In this exercise we ask at which share of Ti replaced by Hf the lattice parameter a of ZrTi3O8 (C2/m) reaches 9.6424 Å, within 0.0200 Å. We answer it with MACE-MPA-0 calculations in MACE. Only the settings 0, 33.3, 66.7 and 100 % are open to us, so we work with these.

At 0 %, the first calculation gives 9.3930 Å. We began at one end of the range and got a value below the target. The search can only continue in one direction now. Trying 66.7 % gives 9.6302 Å. This is within the tolerance, so the search ends here.